### Adjusting thickness of a hydrogen-capped film with (001) faces to obtain a given ionisation energy for Si (diamond)

The aim is to find, by calculation with PBEsol in GPAW, the thickness of a hydrogen-capped film with (001) faces for which the ionisation energy of Si (diamond) equals 5.250 eV within 0.020 eV. Calculations are available at 5.4, 6.8, 8.2 and 9.5 Å and at no other settings.

The first run, at 8.2 Å, gives 5.130 eV. The value falls short of the target, but one run alone does not reveal which way the setting should change. A second run at 5.4 Å gives 5.360 eV.

At 6.8 Å, between 5.4 Å and 8.2 Å, whose results enclose the target, the calculation gives 5.237 eV. Here the result agrees with the target of 5.250 eV to within the tolerance, and the search closes after three runs.